The aim is to find the biaxial strain in the (100) plane at which HfTi3Si8 (Amm2) has a volume per atom of 14.89 Å³, within 0.03 Å³. Method: PBE in VASP. The search is limited to -3, -2, -1 and 0 %, as runs at other settings are not possible.

First run: -3 %, result 14.25 Å³. The current value is too low. It is known that stretching a crystal usually gives it more volume. This points to -1 %, and the run there gives 14.67 Å³. A linear estimate from the last two runs puts the target near 0.0 %. The closest setting, 0 %, gives 14.89 Å³. The result lies within the tolerance, so no further run is needed.